# Looking for the share of N replaced by C that gives Ta3Nb4VN8 (Cm) the wanted lattice parameter b

Looking for the share of N replaced by C that puts the lattice parameter b of Ta3Nb4VN8 (Cm) at 2.9668 Å to within 0.0080 Å, using r2SCAN calculations in the unnamed code. The available settings are limited to 0, 25, 62.5, 75 and 100 %, and the answer must be sought among these.

The first run, at 62.5 %, gives 2.9933 Å. That is too high, and one run doesn't show which way to go, so we tried 25 % next. It gives 2.9521 Å. No setting hits the target. 25 % and 62.5 % are neighbours and their results bracket 2.9668 Å, yet both miss the tolerance. Best of the two is 25 % with 2.9521 Å. Interpolating linearly, the target would be reached at about 38 %.